For TiTaWMo (Cmm2), I searched for the biaxial strain in the (010) plane that sets its in-plane stress to 1.75 GPa, within 0.40 GPa, using PET-OMAD-S in UPET 0.3.1. Only the following settings could be computed: -1.6, -0.8, +0.8 and +1.6 %.

At -1.6 %, the result is -4.27 GPa. So far the value was too low. It is well established that more stretching needs more tensile stress, so the next setting to try was -0.8 %, and it gave -2.01 GPa. A straight line through the last two runs reaches the target at about +0.53 %. The nearest setting available is +0.8 %, and it gives 1.83 GPa. That result lies within the tolerance, so three runs were all it took.